### Which strain along [001] under uniaxial stress gives Zn2GaCuS4 (I-42m) the wanted uniaxial stress

The uniaxial stress of Zn2GaCuS4 (I-42m) depends on the strain along [001] under uniaxial stress. Which strain along [001] under uniaxial stress gives -0.9 GPa, within 0.1 GPa? LDA calculations in CP2K are used to find out. Runs are available only at -1.5, -0.75, +0.75 and +1.5 %.

Run 1 at +1.5 % gives 1.0 GPa.
The value is too high, and more stretching needs more tensile stress. So +0.75 % comes next. It gives 0.5 GPa.
By a straight line through the last two results, the target lies near -1.35 %. So the next run is at -1.5 %. It gives -1.0 GPa.
This is within the tolerance. The search ends.